# Finding the pressure at which VPbN2 (R-3m) reaches a target lattice parameter c

This section seeks the pressure that brings the lattice parameter c of VPbN2 (R-3m) to 19.096 Å, within 0.050 Å. The calculations are done with PET-OMat-S in UPET. Only the settings 0, 4, 8 and 12 GPa were available for the runs.

Starting at 0 GPa, the calculation gives 19.528 Å.

It is known that pressure usually shortens the lattice parameters. With the present value too high, the next run therefore uses 4 GPa, which yields 19.072 Å.

Here the tolerance is met, and the search stops after two runs in total.